For In2Cu (I4/mcm), a mean nearest-neighbour distance of 2.7446 Å is wanted, within 0.0010 Å. The shear strain between [001] and [100] that gives it is found from HISS calculations in the unnamed plane-wave code. Runs are possible only at 0, +1.5, +3 and +4.5 %.

A first run at 0 % gives 2.7712 Å. Too high a value was returned by the first run. That run had been made at an extreme setting. For this reason the remaining candidates all lie on one side, and +1.5 % is taken next. The result is 2.7617 Å. The target is placed at about +4.2 % by a straight line through the last two runs. The run at +4.5 %, the nearest setting, gives 2.7445 Å. This is within the tolerance, and the search ends.